Pressure as a means to set the lattice parameter a of GeO2 (rutile)

The aim here is to find the pressure that gives GeO2 (rutile) a lattice parameter a of 4.413 Å, within 0.005 Å. All runs use vdW-DF-cx, in SIESTA. The available runs are limited to 0, 3, 6, 9 and 12 GPa.

The search starts at 0 GPa. This gives 4.465 Å. So far the value is too high. It is known that pressure usually shortens the lattice parameters. The search therefore moves to 6 GPa, which gives 4.413 Å. This meets the target of 4.413 Å within the tolerance. The search is complete.